## Tuning the minimum direct gap of AlIn2As3 (P3m1) by strain along [11-20] under uniaxial stress

The question is at which strain along [11-20] under uniaxial stress the minimum direct gap of AlIn2As3 (P3m1) reaches 0.56 eV, within 0.01 eV. Calculations with r2SCAN+D4 in VASP answer it. These calculations start from structures relaxed with PBEsol. Only the settings -3.6, -2.4, -1.2 and 0 % are available for runs.

Starting at -2.4 % gives a value of 0.65 eV. The value is too high. One run gives no direction. The second run, at -3.6 %, yields 0.57 eV. This is close enough to the target. No further runs are needed.